The question here is at which pressure the lattice parameter a of ZnPbTe2 (R-3m) reaches 4.2115 Å, within 0.0050 Å. We answer it with r2SCAN calculations in VASP 6.6.1. The settings available for a run are 0, 1, 2, 3 and 4 GPa, and nothing in between.

Running at 0 GPa first, we obtain 4.2957 Å.

The current result is too high. It is known that pressure usually shortens the lattice parameters, so the search continues with 2 GPa. This gives 4.2394 Å.

Going by a straight line through the two latest results, the target should be at roughly 3.0 GPa. So we take 3 GPa, the nearest available, and obtain 4.2139 Å.

That is close enough to 4.2115 Å, and the search ends after three runs.